Which of 9 crystals that contain magnesium has a band gap of 1.4 eV, within 0.1 eV? To answer this, candidates are calculated one after another with r2SCAN in VASP. Earlier calculations provide the mean nearest-neighbour distance of each candidate, as listed below.

```
candidate                  mean nearest-neighbour distance (Å)
Mg5Zn2S7 (Immm)                                         2.5654
Mg2ZnSe2S (Cmc2_1)                                      2.4192
CsMgF3 (cubic perovskite)                               2.2663
LaMg2Ag (Heusler)                                       3.1319
Mg2ZnCdSe2S2 (C2/m)                                     2.6079
MgIn2S4 (spinel)                                        2.5125
Na2MgPb (P6_3/mmc)                                      3.1309
MgSc2Al (Heusler)                                       3.0008
MgZn2Te2Se (Cm)                                         2.5723
```

Among crystals that contain magnesium, a larger mean nearest-neighbour distance has mostly come with a smaller band gap in earlier results. The search used this to decide which candidate to try.

Starting with Mg2ZnSe2S, the calculated band gap is 3.1 eV.

The value lies above the target. The next candidate, Mg2ZnCdSe2S2, has a larger mean nearest-neighbour distance of 2.6079 Å and gives 1.1 eV.

A straight line through the last two results puts the target at a mean nearest-neighbour distance of about 2.5796 Å. Of the remaining candidates, MgZn2Te2Se comes nearest (2.5723 Å), and it gives 1.5 eV.

The target is met by MgZn2Te2Se, with 1.5 eV. The search took three runs.